Among 11 films with (11-20) faces, we look for one with a band gap of 2.4 eV, to within 0.1 eV. Calculations use HSE06 in VASP, one candidate per run. The table below lists the mean nearest-neighbour distance for each candidate, taken from earlier calculations.

| candidate | crystal structure | film | mean nearest-neighbour distance (Å) |
|---|---|---|---|
| MgS(11-20) | wurtzite | 14.1 Å | 2.41 |
| Sc2SeC(11-20) | R3m | 5.6 Å | 2.21 |
| KZnP(11-20) | P6_3/mmc | 8.1 Å | 2.57 |
| GaBN2(11-20) | P3m1 | 8.6 Å | 1.60 |
| SrGeTeO6(11-20) | P312 | 10.2 Å | 1.92 |
| ZnHgS2(11-20) | R3m | 7.9 Å | 2.35 |
| ZnAlAsSe(11-20) | R3m | 4.0 Å | 2.38 |
| Ge2TeSe(11-20) | R3m | 8.2 Å | 2.63 |
| AlInAs2(11-20) | P3m1 | 4.1 Å | 2.45 |
| ZnAlSbTe(11-20) | R3m | 6.5 Å | 2.62 |
| Ga4CdSb4S(11-20) | R3m | 8.6 Å | 2.56 |

For films with (11-20) faces, earlier results show that the band gap is mostly smaller where the mean nearest-neighbour distance is larger. We let this guide the search. The first candidate is GaBN2(11-20), with a band gap of 3.3 eV. That result is too high, so a crystal with a larger mean nearest-neighbour distance comes next: SrGeTeO6(11-20), whose mean nearest-neighbour distance is 1.92 Å. It gives 3.7 eV. The rule of thumb fails for SrGeTeO6(11-20), whose result moved away from the target. The mean nearest-neighbour distance alone does not settle it, so we keep going. With the value too high, the next choice is ZnHgS2(11-20), which has a larger mean nearest-neighbour distance of 2.35 Å and gives 2.4 eV. The result is close enough to 2.4 eV, so we have found the crystal we were after.